**Adjustment of the mean nearest-neighbour distance of Li2TaNbO6 (R-3) by biaxial strain in the (10-10) plane**

The aim is to determine the biaxial strain in the (10-10) plane for which Li2TaNbO6 (R-3) attains a mean nearest-neighbour distance of 1.980 Å, within a tolerance of 0.002 Å. The calculations are carried out in MACE 0.3.16 with MACE-MPA-0. Calculations are available only at the following settings: -2, -1, 0, +1 and +2 %.

Starting at +1 %, the value obtained is 2.010 Å. So far the result is too high. It is known that stretching a crystal usually moves its atoms apart. The search therefore moves to 0 %, which yields 2.005 Å.

The last step moved the value in the right direction but not far enough, so the next run is made further on, at -2 %. It gives 1.980 Å. The deviation from the target is within the tolerance, and the search stops here.